In this example we search among 13 films that contain gallium. The goal is a band gap of 1.3 eV, within 0.1 eV. We run r2SCAN calculations in the unnamed code, one candidate after another. We already know the mean nearest-neighbour distance for every candidate from earlier calculations. Here they are.

| candidate | crystal structure | film | mean nearest-neighbour distance (Å) |
|---|---|---|---|
| GaHgSbTe(11-20) | R3m | 8.9 Å | 2.664 |
| Al2Ga3SbP4(11-20) | R3m | 5.9 Å | 2.369 |
| Ga3AsN2(010) | Cmc2_1 | 8.9 Å | 1.982 |
| ThGaRh(10-10) | P-62m | 12.3 Å | 2.728 |
| Ga2AgAsSe2(100) | I-4m2 | 10.0 Å | 2.447 |
| Al5Ga5In5Sb6As9(010) | – | 10 Å, Sb at the surface | 2.520 |
| GaIn2AsP2(010) | Cc | 18.5 Å | 2.439 |
| AlGaAsN(11-20) | P3m1 | 5.3 Å | 2.009 |
| TiGa3(111) | Cu3Au type | 4.5 Å | 2.682 |
| GaInSbAs(11-20) | R3m | 4.3 Å | 2.521 |
| LiGaAu(110) | half-Heusler | 14.9 Å | 2.570 |
| Ga2AsP(11-20) | R3m | 9.8 Å | 2.364 |
| Li2Ga4PtRh(10-10) | R-3m | 3.8 Å | 2.522 |

Earlier work on films that contain gallium gives us a hint. If the mean nearest-neighbour distance is larger, the band gap is mostly smaller. We follow this hint when choosing. Let us begin with Ga3AsN2(010). Its band gap is 1.5 eV. This result is too high. So we pick a crystal with a larger mean nearest-neighbour distance. We choose AlGaAsN(11-20), whose mean nearest-neighbour distance is 2.009 Å. It gives 1.3 eV. That is a match. The crystal meets the target of 1.3 eV, and the search ends after two runs.